Calculations with optB88-vdW, performed in CP2K 2026.2, are used to find the biaxial strain in the (001) plane that brings the mean nearest-neighbour distance of Li2W2O7 (P-1) to 1.831 Å within 0.001 Å. Runs can be carried out at -2, -1, 0, +1 and +2 % and at no other settings.

At 0 %, a value of 1.837 Å is obtained.

The last value was found to be too high. This points to the side of -2 %, because stretching a crystal usually moves its atoms apart, and a value of 1.831 Å was obtained with that setting. This result meets the target within the tolerance. The search was accordingly concluded, two runs having been made in all.